# The pressure at which ZrHf2MoN4 (P3m1) attains a prescribed mean nearest-neighbour distance

The aim is to find the pressure at which the mean nearest-neighbour distance of ZrHf2MoN4 (P3m1) reaches 2.2321 Å within 0.0010 Å. Each run uses MACE-MPA-0 in MACE. Only the settings 0, 2.5, 5, 7.5 and 10 GPa are available for calculation.

Run 1 is at 10 GPa and gives 2.2279 Å. The last result was too low. The relevant physical fact is that pressure usually brings the atoms closer together. Accordingly, 7.5 GPa was chosen next. This run gave 2.2327 Å. This run at 7.5 GPa gives 2.2327 Å, which meets the target of 2.2321 Å. The search took two runs. Interpolation between the runs puts exactly 2.2321 Å at about 7.81 GPa.